At which pressure the mean nearest-neighbour distance of NaCl (rock salt) reaches 2.6658 Å, within 0.0070 Å, is determined below by a series of PBEsol calculations in SIESTA 5.4.2. The available runs are restricted to the settings 0, 2, 4 and 6 GPa.

The first run, at 0 GPa, gives 2.8099 Å. It is known that pressure usually brings the atoms closer together. With the present value too high, the appropriate next setting is 2 GPa, and it gives 2.7492 Å. A straight line through the last two runs reaches the target at about 4.7 GPa. The nearest available setting is 4 GPa, which gives 2.7024 Å. The last two results, joined by a straight line, reach the target at roughly 5.6 GPa. At 6 GPa, the nearest available setting, the result is 2.6640 Å. This meets the target within the tolerance, and the search is concluded.